# Finding the biaxial strain in the (010) plane that gives TiWSi2 (Pmn2_1) a target density of states near the Fermi level

For TiWSi2 (Pmn2_1), we search for the biaxial strain in the (010) plane that gives a density of states near the Fermi level of 0.671 states/eV per atom within 0.009 states/eV per atom, using PBEsol in VASP 6.6.1. For this question, the data set offers runs at -3.6, -2.4, -1.2 and 0 % and nowhere else.

At 0 %, the first calculation yields 0.487 states/eV per atom.

A value that is too low at the outermost setting leaves only one direction open. The search therefore tries -1.2 % next and obtains 0.536 states/eV per atom.

From a linear estimate through the last two points, the target lies near -4.5 %. We take -3.6 %, the nearest setting, and get 0.674 states/eV per atom.

This value falls within the tolerance of the target, so the search ends here after three runs.